A search of crystals of the Cu3Au type for a specified maximum zone-centre phonon frequency without LO shift

We sought, among 12 crystals of the Cu3Au type, a crystal with a maximum zone-centre phonon frequency without LO shift of 248.57 cm⁻¹ to within 6.00 cm⁻¹. Candidates were calculated one after another with SevenNet-l3i5 using SevenNet 0.13.0.

For each candidate, the volume per atom is already available from earlier calculations and is given in the table below.

```
candidate  volume per atom (Å³)
MnCu3                     12.57
GaFe3                     12.19
YIn3                      25.20
Ru3Sb                     15.21
Sc3Tl                     23.16
Fe3Sb                     13.63
Cu3Au                     13.43
YPt3                      17.60
ZnAu3                     17.23
Fe3Si                     11.15
ScAl3                     17.44
Nb3Si                     17.04
```

The choice of candidates was guided by earlier results for crystals of the Cu3Au type, in which a larger volume per atom mostly goes with a lower maximum zone-centre phonon frequency without LO shift.

The search started with ZnAu3, whose maximum zone-centre phonon frequency without LO shift comes out as 127.62 cm⁻¹.

The value lies below the target. The next candidate, Fe3Si, has a smaller volume per atom of 11.15 Å³ and gives 330.23 cm⁻¹.

Linear estimation from the two most recent results points to a volume per atom of about 13.60 Å³. Among the remaining crystals, Fe3Sb, with 13.63 Å³, is closest and gave 227.30 cm⁻¹.

Fitting a straight line to the last two points, the target corresponds to a volume per atom near 13.12 Å³. Cu3Au, at 13.43 Å³, is the nearest candidate left and yields 201.72 cm⁻¹.

The value for Cu3Au departs further from the target, against the expected trend, so the volume per atom evidently does not determine the outcome alone. Since the result is too low, GaFe3, whose volume per atom is smaller at 12.19 Å³, was calculated next, giving 250.98 cm⁻¹.

As this value matches the target within the tolerance, the search ends with this crystal, after five runs in total.